### A screen of crystals of space group R-3m that contain nitrogen by elastic constant C44

To find a crystal with an elastic constant C44 of 108.11 GPa within 6.00 GPa among 10 crystals of space group R-3m that contain nitrogen, candidates are calculated one after another with PET-MAD-S 1.6 in UPET. Earlier calculations give the formation energy of each candidate, listed in the table below.

| candidate | formation energy (eV/atom) |
|---|---|
| Pb2BrN | -0.13 |
| ZnGeN2 | 0.08 |
| ZnCN2 | -0.17 |
| Hf3Si3N8 | -1.27 |
| HgCN2 | 0.41 |
| Zr3Si3N8 | -1.15 |
| HfTi2Nb2N5 | -1.64 |
| ZrHf4N5 | -1.93 |
| ZnSiN2 | -0.50 |
| ZrAlN2 | -1.50 |

The choice is guided by earlier results for crystals of space group R-3m that contain nitrogen: in these, a higher formation energy mostly comes with a lower elastic constant C44. HgCN2 comes first and gives 2.45 GPa. Since the result falls short of the target, the next choice is Zr3Si3N8, whose formation energy of -1.15 eV/atom is lower. It yields 110.68 GPa. With this result the crystal sought is found, and no further candidates are examined.